Screening films that contain rhodium for a target maximum atomic spin moment

To find a crystal among 12 films that contain rhodium with a maximum atomic spin moment of 0.903 μB, within 0.100 μB, the candidates were calculated one by one with PBE, using Quantum ESPRESSO.

Values of the density of states near the Fermi level for all candidates came from earlier calculations and are shown below.

| candidate | crystal structure | film | DOS within 0.2 eV of the Fermi level (states/eV per atom) |
|---|---|---|---|
| FeRh(110) | CsCl type | 8.5 Å | 0.78 |
| Co2Rh(11-20) | CdI2 type | 6.5 Å | 1.30 |
| CoRh(11-20) | WC type | 5.3 Å | 1.27 |
| Ni2Rh3(100) | C2/m | 3.8 Å | 1.89 |
| AlFeRh2(110) | – | 8 Å, Fe at the surface | 0.66 |
| NiRhIr(0001) | – | 13 Å, Rh at the surface | 1.46 |
| CuRh2(101) | I4/mcm | 5.5 Å | 1.79 |
| Zr2Fe3Rh5(110) | – | 11 Å, Zr at the surface | 1.00 |
| CoRh2(001) | – | 12 Å, Co at the surface | 1.44 |
| Fe2RhRu(110) | – | 8 Å, Rh at the surface | 1.43 |
| Co2Rh3Re5(110) | – | 10 Å, Co at the surface | 1.29 |
| Co5Rh2(0001) | – | 14 Å, Rh at the surface | 1.06 |

For films that contain rhodium, a higher density of states near the Fermi level had mostly coincided with a smaller maximum atomic spin moment in earlier results, so candidates were selected with this in mind. The calculation for CoRh2(001), the first candidate, gave 2.078 μB. Since the result was too high, the next candidate was chosen with a higher density of states near the Fermi level. This was Ni2Rh3(100) (1.89 states/eV per atom), which gave 0.851 μB. It was thus the crystal the search had aimed at, and no further candidates were examined.